Sought: the biaxial strain in the (0001) plane that brings the mean nearest-neighbour distance of Ga6In2Se5S3 (P3m1) to 2.452 Å, within 0.001 Å. Each run uses r2SCAN+D3(BJ) in GPAW. The choice is limited to -2.25, -1.5, -0.75 and 0 %, since calculations are possible at these settings and at no others.

A first run at -1.5 % yields 2.446 Å.

It is known that stretching a crystal usually moves its atoms apart. Because the current value is too low, the next run used -0.75 % and obtained 2.452 Å.

Since the result is within the tolerance, the search ends.